Using VASP at the MS2 level, we calculate the band gap of 11 crystals of space group I4mm that contain oxygen one at a time until a value of 1.4 eV, within 0.1 eV, is found. Structural relaxation was carried out beforehand at the PBEsol level. The candidates and their known values of the mean atomic mass are given in the following table.

| candidate | mean atomic mass (u) |
|---|---|
| TiNbSn2O6 | 47.42 |
| Sr3ScNbO7 | 42.73 |
| ZrSnPb2O6 | 72.03 |
| Sr3NbInO7 | 48.55 |
| Sr3NbAlO7 | 41.23 |
| BaTi2PbO6 | 53.63 |
| TaSbO5 | 54.67 |
| Sr3NbGaO7 | 44.79 |
| Ca4BiSbO | 72.44 |
| ZrTiSn2O6 | 47.25 |
| Ca4SbAsO | 53.28 |

Previous results for crystals of space group I4mm that contain oxygen reveal a positive correlation: those with a higher mean atomic mass mostly exhibit a larger band gap. This informs the order of evaluation.

The initial calculation, for Sr3NbInO7, returns a band gap of 0.0 eV. Since the result lies below the target, the next candidate should have a higher mean atomic mass. The choice is ZrSnPb2O6 (72.03 u), giving 2.4 eV. Since the result lies above the target, the next candidate should have a lower mean atomic mass. The choice is BaTi2PbO6 (53.63 u), giving 2.2 eV. The result is above the target, so Ca4SbAsO, with a lower mean atomic mass of 53.28 u, is calculated next and gives 1.4 eV. This crystal thus satisfies the target, and the search ends after four runs in total.